### What biaxial strain in the (0001) plane brings IrSn (NiAs type) to the wanted c-axis product of resistivity and mean free path

We look for the biaxial strain in the (0001) plane that brings the c-axis product of resistivity and mean free path of IrSn (NiAs type) to 13.98 ×10⁻¹⁶ Ω m², allowing a deviation of 0.05 ×10⁻¹⁶ Ω m². Each run uses PBEsol in VASP. Runs are possible at -1.6, -0.8, 0, +0.8 and +1.6 % and at no other setting.

Starting at 0 %, we obtain 14.31 ×10⁻¹⁶ Ω m². The value is above the target. With only one run, the direction is not yet known, so we try −1.6 % as well and obtain 14.62 ×10⁻¹⁶ Ω m². The linear estimate from the last two runs is about +1.70 %. The closest setting we can use is +1.6 %, and there the result is 13.52 ×10⁻¹⁶ Ω m². With the target somewhere between the results at 0 % and +1.6 %, the next setting is +0.8 %, lying between them. This gives 13.97 ×10⁻¹⁶ Ω m². That result is close enough to 13.98 ×10⁻¹⁶ Ω m², and the search stops after four runs.